We seek the pressure at which ScZn2Se3F (P-6m2) attains a mean nearest-neighbour distance of 2.489 Å to within 0.003 Å, determining it through rev-vdW-DF2 calculations in CP2K. It should be kept in mind that the available settings are limited to 0, 2, 4 and 8 GPa.

The first run, at 0 GPa, gives 2.525 Å. The result so far was too high, and since pressure usually brings the atoms closer together, the next run used 4 GPa, which gave 2.489 Å. This lies within the tolerance, and the search ended there.